**Finding the thickness of a film with (001) faces that gives SnO2 (Pbcn) a desired minimum direct gap**

At which thickness of a film with (001) faces does the minimum direct gap of SnO2 (Pbcn) come to 0.548 eV, within 0.003 eV? We settle this by calculations with PBE in CP2K. All structures were first relaxed with r2SCAN and then used as they were. Calculations are available only at the following settings: 5.3, 7.9, 10.5 and 13.1 Å.

Starting at 13.1 Å, the result is 0.541 eV.

The opening run was placed at the edge of the range of settings. Its result fell short of the target, which leaves only the settings on one side to explore. Moving to 10.5 Å gives 0.548 eV.

That is close enough to the target of 0.548 eV, and the search stops.